Screening crystals of space group Cm by density

Target: a density of 9.32 g/cm³, within 0.20 g/cm³. Candidates: 9 crystals of space group Cm. Method: PET-OMAD-S in UPET 0.3.1, one candidate per run.

Known mean atomic masses of the candidates:

```json
[
  {"candidate": "Al5GaInAs6P", "mean atomic mass (u)": 57.14},
  {"candidate": "Ti4Al3Mo", "mean atomic mass (u)": 46.05},
  {"candidate": "Ta3Nb3As2P4", "mean atomic mass (u)": 91.28},
  {"candidate": "Si10GeSn", "mean atomic mass (u)": 39.35},
  {"candidate": "Al3InAs3P", "mean atomic mass (u)": 56.44},
  {"candidate": "WMoAs2P2", "mean atomic mass (u)": 81.93},
  {"candidate": "Ta2SbPS2", "mean atomic mass (u)": 96.46},
  {"candidate": "ScGa2In3N6", "mean atomic mass (u)": 51.08},
  {"candidate": "Nb4AsP3", "mean atomic mass (u)": 67.43}
]
```

The choice draws on earlier results for crystals of space group Cm: there, a higher mean atomic mass usually comes with a higher density. The search starts with Ti4Al3Mo, which gives 4.85 g/cm³. Too low, so the search moves to a higher mean atomic mass and takes WMoAs2P2 (81.93 u), which yields 8.71 g/cm³. A linear estimate gives a mean atomic mass of about 87.60 u for the target. Among those left, Ta3Nb3As2P4 with 91.28 u is closest, and its value is 9.45 g/cm³. With this result, the crystal sought is found after three runs.